The goal is the biaxial strain in the (001) plane that brings the mean nearest-neighbour distance of Fe2CoPd (P4/mmm) to 2.506 Å, with a tolerance of 0.001 Å. The runs use EAM in LAMMPS. For this question, the workflow performs runs at -3.6, -2.4, -1.2 and 0 % and at no intermediate setting.

We start at 0 % and obtain 2.501 Å.

The opening run at the extreme setting falls short of the target. This leaves settings on one side only, and -1.2 % comes next, with a result of 2.506 Å.

With the result inside the tolerance around the target of 2.506 Å, the search finishes after two runs.